# Adjusting share of Se replaced by S to obtain a given density for BiSb3Te3Se3 (Cm)

This section determines the share of Se replaced by S at which BiSb3Te3Se3 (Cm) attains a density of 6.451 g/cm³, within 0.020 g/cm³, using PBE+D3(BJ) calculations carried out in VASP 6.6.1. Calculations are available at 0, 16.7, 66.7, 83.3 and 100 % and at no other settings.

We begin at 0 %, where the calculation yields 6.766 g/cm³.

The first run was placed at one end of the range of settings, and its result came out too high. Only settings on one side are left to try, so the search moves to 66.7 %, which gives 6.455 g/cm³.

The target of 6.451 g/cm³ is thereby met within the tolerance, after two runs in all.